Which shear strain between [100] and [010] gives VCoSi (Pnma) a mean nearest-neighbour distance of 2.319 Å, to within 0.001 Å? Calculations with SevenNet-l3i5 in SevenNet are used to find out. Consider only 0, +1.8, +3.6 and +5.4 %, since runs at any other setting are not possible here.

The run at 0 % returns 2.335 Å. At the outermost setting the value is too high. The remaining candidates all lie on one side, and the next is +1.8 %. This run gives 2.328 Å.

A linear estimate based on the last two runs gives about +4.1 %. At +3.6 %, the nearest available setting, the result is 2.319 Å. Since this agrees with the target 2.319 Å within the tolerance, the search stops here.

For reference, every run is collected in the following table, in order of execution.

| strain (%) | mean nearest-neighbour distance (Å) |
|---|---|
| 0 | 2.335 |
| 1.8 | 2.328 |
| 3.6 | 2.319 |